We search 9 crystals of space group P4/nmm that contain fluorine for one with a linear thermal expansion coefficient at 300 K of 20.1 ×10⁻⁶/K within 0.4 ×10⁻⁶/K, calculating the linear thermal expansion coefficient at 300 K with PBEsol in VASP for one candidate at a time.

Earlier calculations report the bulk modulus of all candidates, and the table below summarises these values.

| candidate | bulk modulus (GPa) |
|---|---|
| PbClF | 58.1 |
| CaZnAsF | 65.1 |
| BaBrF | 43.4 |
| BaIF | 33.8 |
| CaZnSbF | 55.2 |
| BaClF | 48.3 |
| SrZnPF | 65.6 |
| SrZnSbF | 50.6 |
| PbBrF | 48.0 |

The choice follows a trend from earlier results for crystals of space group P4/nmm that contain fluorine: those with a higher bulk modulus mostly show a smaller linear thermal expansion coefficient at 300 K. Starting with PbClF, we find a linear thermal expansion coefficient at 300 K of 27.9 ×10⁻⁶/K. Being above the target, this points to a crystal with a higher bulk modulus, and SrZnPF, at 65.6 GPa, yields 15.8 ×10⁻⁶/K. The last two results place the target at a bulk modulus of about 62.9 GPa on a straight line. Nearest among the remaining crystals is CaZnAsF (65.1 GPa), which gave 17.3 ×10⁻⁶/K. Search terminated without result. From the results so far and the search rule, the sought crystal should have a bulk modulus between 58.1 GPa and 65.1 GPa. None of the untried candidates falls in this interval. Closest value obtained: 17.3 ×10⁻⁶/K, for CaZnAsF.